The aim is to find the biaxial strain in the (010) plane at which Sc2GeTe2Se2 (Pmm2) has a mean nearest-neighbour distance of 2.746 Å, to within 0.001 Å. I use PBE in GPAW. Runs are available at -0.75, 0, +0.75 and +1.5 % and at no other settings.

Run one, at 0 %: 2.756 Å. The value so far is too high. Since stretching a crystal usually moves its atoms apart, I moved to -0.75 %, which gives 2.746 Å. This meets the target within the tolerance, which ends the search after two runs.